This search aimed to find the share of Zn replaced by Ag that brings the volume per atom of Zn (Cmcm) to 16.637 Å³, within 0.100 Å³. All runs used PBEsol in VASP 6.6.1. Only the settings 0, 25, 50, 75 and 100 % were available for the runs.

A first run was made at 75 % and gave 15.960 Å³. Too low. With only one point the direction was unclear, so we ran a second calculation at 25 %, which gave 14.603 Å³. From a linear estimate through the last two runs, the target lay at about 100 %. We ran the nearest available setting, 100 %, and got 16.658 Å³. It lay within the tolerance, and the search stopped there.